### The change in volume per atom across point defects in crystals that contain selenium and the search for a target value

The question: which of 11 point defects in crystals that contain selenium has a change in volume per atom of −7.189 %, within 0.090 %? The change in volume per atom is calculated with PBE+D3(BJ) in GPAW, one candidate at a time.

The distance to the site's neighbours of every candidate is known from earlier calculations. Here they are.

| candidate | crystal structure | defect | mean distance to neighbours (Å) |
|---|---|---|---|
| MoTeSe | P-6m2 | Cl-doped, cell of 24 atoms | 2.500 |
| Sn2TeSeS2 | P3m1 | 25% Bi, −0.75% biaxial strain in the (0001) plane | 2.991 |
| TiSe2 | CdI2 type | Al-doped, cell of 27 atoms | 2.537 |
| WMoSe4 | P-6m2 | Sb-doped, −1.6% biaxial strain in the (0001) plane, cell of 24 atoms | 2.721 |
| SiSe2 | Ibam | 25% B | 2.078 |
| GaInSeS | P3m1 | Br-doped, cell of 32 atoms | 2.835 |
| W3MoSe3S5 | P3m1 | Sb-doped, cell of 36 atoms | 2.773 |
| HfSn2SeS5 | P3m1 | 5% Sb | 2.925 |
| Ta2PdSe2S4 | Cm | 25% Hf | 2.634 |
| ReMoSeS3 | Pm | 16.7% Cl | 2.725 |
| Mo2SeS3 | P3m1 | Br-doped, cell of 24 atoms | 2.600 |

Earlier results on point defects in crystals that contain selenium help here. Where the distance to the site's neighbours is larger, the change in volume per atom is mostly larger. The next candidate is chosen on this basis.

We calculate Cl-doped MoTeSe first. Its change in volume per atom is −0.254 %.

The result is too high. SiSe2 with 25% B has a smaller distance to the site's neighbours, namely 2.078 Å. It comes out at −7.181 %.

This is the crystal we were looking for. Its result matches the target, −7.189 %.